This record addresses the following question: at which strain along [010] under uniaxial stress does the uniaxial stress of AlIn2AsP2 (Cm) reach −2.05 GPa, within 0.20 GPa? The answer is determined by calculations with PBEsol in VASP 6.6.1. Calculations are available only at the following settings: -2, -1, +1 and +2 %.

The first run, at −1 %, gives −0.95 GPa. As more stretching needs more tensile stress, and the value obtained so far was too high, the search continued with −2 %. The result was −1.93 GPa. As the result falls within the tolerance, the search is complete.